Using GLLB-SC in GPAW 26.7.0, we calculate the minimum direct gap of 12 crystals that contain tin one at a time until one lies within 0.20 eV of 3.35 eV. All structures had been relaxed beforehand with r2SCAN. Below, the candidates are listed with their known mean atomic mass.

| candidate | structure | mean atomic mass (u) |
|---|---|---|
| ZrHfSn2S8 | C2/m | 63.63 |
| BaSnO3 | R-3 | 60.81 |
| ZnSnO3 | R3c | 46.42 |
| SiGeSnO6 | P1 | 35.05 |
| MgCdSnS3 | P3m1 | 58.60 |
| Si10GeSn | Cm | 39.35 |
| Cs2SnI3Br3 | R3m | 111.66 |
| Si7SnC8 | P3m1 | 25.71 |
| SnSiO4 | Cc | 35.13 |
| HfSn3O8 | Cmmm | 55.22 |
| SnC | zinc blende | 65.36 |
| GeSnO4 | Cmmm | 42.56 |

Earlier results for crystals that contain tin suggest a rule. Those with a higher mean atomic mass mostly show a smaller minimum direct gap, and this steers the choice. First we calculate ZrHfSn2S8: the minimum direct gap is 1.33 eV. Since the value is below the target, the next choice is Si10GeSn, whose mean atomic mass is lower at 39.35 u. The result is 1.22 eV. With Si10GeSn the result got worse, contrary to the rule of thumb. This shows that the mean atomic mass is only a rough guide. We continue. We need a higher value and therefore a lower mean atomic mass. The next candidate, Si7SnC8 (25.71 u), yields 3.21 eV. With this result the target of 3.35 eV is met, and the search among the crystals is complete.